### Pressure and the band gap of Ga8SeS7 (P3m1)

The task is to locate the pressure for which the band gap of Ga8SeS7 (P3m1) equals 1.343 eV, with a tolerance of 0.009 eV. All runs use PBE+D3(BJ) in GPAW 26.7.0. Because the runs were restricted to 0, 0.5, 1 and 2 GPa, intermediate settings are not considered here.

At 0 GPa, the initial calculation yields 1.443 eV. Because the opening run at the extreme end of the range already produced a value above the target, the search could move in one direction only. At 1 GPa the result was 1.342 eV. That value is acceptable, and the search is complete. By interpolation between the runs, the value of exactly 1.343 eV corresponds to about 0.990 GPa.